The question is at which strain along [110] under uniaxial stress the volume per atom of BN (zinc blende) reaches 5.892 Å³, within 0.005 Å³. Calculations with SevenNet-0 in SevenNet answer it. No runs can be made at settings other than -3, -2, -1 and 0 %.

Run 1: 0 %. Result: 5.927 Å³. Status: the value is too high. Known relation: stretching a crystal usually gives it more volume. Next setting: −2 %. Result: 5.859 Å³. A straight line through the last two runs reaches the target at about −1.0 %. The nearest available setting is −1 %. It gives 5.894 Å³. The condition is fulfilled. No further runs are needed.

The following table gives every run described so far. The rows follow the order in which the runs were made.

| strain (%) | volume per atom (Å³) |
|---|---|
| 0 | 5.927 |
| −2 | 5.859 |
| −1 | 5.894 |